Out of 10 crystals of space group I-4m2, the goal is one with an effective hole mass of 0.23 mₑ, within 0.02 mₑ. Candidates are calculated one after another with GLLB-SC in GPAW 26.7.0. Before these calculations, the structures had been relaxed with a different method, PBEsol.

Earlier calculations give the following minimum direct gaps for the candidates:

```
candidate   minimum direct gap (eV)
Ga2InP3                       2.183
Al2Ga5InN8                    3.022
Zn3Te2S                       1.935
Si3GeSn2                      0.575
MgZn2SeS2                     3.558
Al2InN3                       3.125
MgZn2S3                       4.331
MgZn2O3                       3.470
SiGe                          0.927
Cd2HgSeS2                     1.181
```

For crystals of space group I-4m2, previous results suggest that the minimum direct gap and the effective hole mass tend to rise together. So a candidate with a larger minimum direct gap is likely to have a larger effective hole mass as well.

Starting with Al2InN3, the result is 0.64 mₑ. The result is above the target, so I moved to a crystal with a smaller minimum direct gap, namely Cd2HgSeS2 (1.181 eV). That gives 0.23 mₑ. So this crystal is the one, found after two runs.